# Crystals that contain lead screened for a target longitudinal speed of sound

Which of 10 crystals that contain lead has a longitudinal speed of sound of 3.44 km/s, within 0.10 km/s? The longitudinal speed of sound is calculated with LDA in GPAW 26.7.0, one candidate at a time. The mean atomic mass, already known, is listed for each candidate:

```
candidate                  mean atomic mass (u)
HfPdPb (half-Heusler)                       164
Ca2ZrPbO6 (P4/mmm)                           47
PbS (rock salt)                             120
SnPb2TeSe2 (I4/mmm)                         136
SiGe2Pb (P-4m2)                              95
PbTiO3 (cubic perovskite)                    61
Hg3PbF8 (Pm-3m)                              80
TaPbNO2 (P4/mmm)                             87
Sr2ZrPbO6 (P4/mmm)                           57
YCdPb (half-Heusler)                        136
```

Earlier results for crystals that contain lead show that those with a higher mean atomic mass mostly have a lower longitudinal speed of sound. This trend, which holds for crystals that contain lead, was used to guide the choice.

Starting with PbTiO3, a longitudinal speed of sound of 6.35 km/s is obtained. Above target, hence a candidate with a higher mean atomic mass: SnPb2TeSe2 (mean atomic mass 136 u) gives 3.44 km/s. With this result the search ends, since this crystal is the one being looked for.